We are looking for a crystal among 12 films that contain phosphorus with an ionisation energy of 5.502 eV, give or take 0.030 eV. Each candidate is calculated in turn with revPBE in GPAW. Before these calculations, all structures were relaxed with PBEsol.

From previous calculations, we already know the band gap of every candidate. They are listed below.

| candidate | crystal structure | film | band gap (eV) |
|---|---|---|---|
| GaP(110) | zinc blende | 5.8 Å | 0.43 |
| CdSiP2(11-20) | R3m | 3.9 Å | 1.39 |
| In3SbP2(11-20) | P3m1 | 8.6 Å | 1.16 |
| Al3Ga2AsP4(010) | Cm | 7.8 Å | 1.32 |
| Ga2AsP(11-20) | P3m1 | 5.9 Å | 0.97 |
| Al3As2P(010) | Cc | 17.9 Å | 0.98 |
| Al2SbP(11-20) | P3m1 | 8.2 Å | 1.29 |
| MgCd2AsP(11-20) | P3m1 | 6.3 Å | 0.19 |
| Al3SbAsP(010) | Cm | 4.1 Å | 1.87 |
| Ga2InP3(010) | Imm2 | 17.7 Å | 0.94 |
| InBAsP(11-20) | P3m1 | 3.7 Å | 1.10 |
| Al2GaP3(11-20) | P3m1 | 3.9 Å | 2.19 |

Among films that contain phosphorus, a larger band gap has mostly gone together with a higher ionisation energy in earlier results, which helps guide the choice here. Our first calculation is for Ga2AsP(11-20). The result is 5.282 eV. The result is below the target, so we move to a larger band gap and try CdSiP2(11-20), at 1.39 eV. It gives 5.499 eV. This crystal meets the target of 5.502 eV within the tolerance, and the search ends.